At which pressure does the lattice parameter c of AlCuAg2 (P4/mmm) reach 3.649 Å, within 0.006 Å? Calculations with PBEsol in VASP 6.6.1 answer this question. At present, runs can be set up at 0, 4, 8 and 16 GPa only.

Starting at 0 GPa, the calculation yields 3.716 Å. So far the value is too high. Since pressure usually shortens the lattice parameters, the next setting lies on the side that corrects this, and 4 GPa gives 3.681 Å. Drawing a straight line through the last two results puts the target near 7.7 GPa, so the next run is at 8 GPa. It gives 3.650 Å. With this, the search is complete after three runs.